Tuning the lattice parameter b of AlBP2 (C2/m) by pressure

The target was a lattice parameter b of 3.23 Å for AlBP2 (C2/m), with a tolerance of 0.01 Å, and the setting to find was the pressure. All runs used rev-vdW-DF2 in VASP. The calculations could only be run at 0, 2, 4 and 8 GPa.

The starting point was 0 GPa, and the run there gave 3.26 Å. With the result too high, I used the fact that pressure usually shortens the lattice parameters to pick the side of the next step. 2 GPa gave 3.25 Å. Right direction, not far enough. The next run, further along at 4 GPa, gave 3.23 Å. That matched the target of 3.23 Å within the tolerance, so I stopped.